Tuning the density of AlFe (CsCl type) by biaxial strain in the (110) plane

At which biaxial strain in the (110) plane does the density of AlFe (CsCl type) reach 5.79 g/cm³, within 0.02 g/cm³? Calculations with PBEsol in Quantum ESPRESSO 7.5 answer this. The data set covers -2, -1, 0, +1 and +2 % and no other settings.

The first run, at +1 %, gives 5.89 g/cm³. So far the result is too high. We know that stretching a crystal usually lowers its density. This points to +2 %, which gives 5.80 g/cm³. This is within the tolerance. The search ends here.